Worked example: the biaxial strain in the (001) plane at which Ta2VC3 (I4/mmm) reaches a given density

For Ta2VC3 (I4/mmm) we seek the biaxial strain in the (001) plane that brings its density to 11.93 g/cm³, allowing a tolerance of 0.02 g/cm³. The calculations are run with LDA in GPAW. The calculations can be carried out only at the following settings: -0.75, 0, +0.75 and +1.5 %.

We begin at -0.75 % and obtain 12.38 g/cm³. Our value is too high at this stage. Since stretching a crystal usually lowers its density, the next setting to try is +0.75 %, and it gives 12.08 g/cm³. A linear estimate from the last two runs puts the target at roughly +1.50 %. The nearest setting we can use is +1.5 %, and there the result is 11.94 g/cm³. This lies within the tolerance, so we are finished after three runs.

The table that follows lists each run in turn, in the order in which it was made.

| strain (%) | density (g/cm³) |
|---|---|
| -0.75 | 12.38 |
| 0.75 | 12.08 |
| 1.5 | 11.94 |